Aim: find the strain along [001] under uniaxial stress at which TiN (rock salt) has a mean nearest-neighbour distance of 2.0969 Å, within 0.0008 Å. The runs use PBEsol in the unnamed plane-wave code. Runs can only be done at 0, +1.2, +2.4 and +3.6 %. Nothing in between is available.

A first calculation at 0 % comes out at 2.1019 Å. As the opening run used the end-most setting and the result was too high, the search can only go one way from here. +2.4 % gave 2.0945 Å. By a linear estimate the target sits at about +1.6 %, so the next run is at the nearest available setting, +1.2 %. Result: 2.0983 Å. Search ends without a match. The target of 2.0969 Å falls between the results for +1.2 % and +2.4 %, adjacent settings, and both miss by more than the tolerance. Best available: +1.2 %, giving 2.0983 Å. Linear interpolation puts the target at roughly +1.6 %.

The runs above are tabulated here in the sequence they were done.

| strain (%) | mean nearest-neighbour distance (Å) |
|---|---|
| 0 | 2.1019 |
| 2.4 | 2.0945 |
| 1.2 | 2.0983 |